**The in-plane stress of Ga4SeS3 (P3m1) as a function of biaxial strain in the (0001) plane**

Calculations with PBE+D3(BJ) in GPAW serve to find the biaxial strain in the (0001) plane that brings the in-plane stress of Ga4SeS3 (P3m1) to -1.06 GPa, to within 0.20 GPa. Calculations are available only at -1.6, -0.8, +0.8 and +1.6 %, so the answer must be chosen from these settings.

The first run, at -1.6 %, gives -2.19 GPa.

The value so far is too low. Since more stretching needs more tensile stress, the next run uses +0.8 %, which gives 0.98 GPa.

A straight line through the two latest results gives about -0.74 % for the target. The nearest available setting, -0.8 %, yields -1.06 GPa.

The result is within the tolerance, which ends the search after three runs.